This section asks what biaxial strain in the (111) plane brings the volume per atom of AlN (zinc blende) to 10.14 Å³. A tolerance of 0.03 Å³ applies, and the calculations use PBEsol in VASP 6.6.1. No settings other than -2, -1, 0, +1 and +2 % can be run.

The first setting tried is 0 %. It gives 10.49 Å³. So far the value is too high. The relevant fact is that stretching a crystal usually gives it more volume. Accordingly, −1 % is tried next. Its result is 10.32 Å³. The last two runs define a straight line that meets the target at roughly −2.1 %. The setting −2 % lies closest to this. It gives 10.15 Å³. With this value the target is reached within the tolerance. The search is complete.